At which share of Cs replaced by Rb does the lattice parameter c of Cs2AgBiF6 (Fm-3m) come to 9.2831 Å, within 0.0050 Å? Calculations with PBEsol in GPAW answer this. Keep in mind that calculations are possible at 0, 25, 50, 75 and 100 % only.

Starting at 0 %, the result is 9.3234 Å. Since the starting setting was an extreme one and its result came out too high, the search can only move in one direction. Trying 25 % gives 9.2934 Å. That moved in the right direction, though not far enough. Going further, to 50 %, gives 9.2804 Å. With this, the result is within the tolerance and we stop after three runs.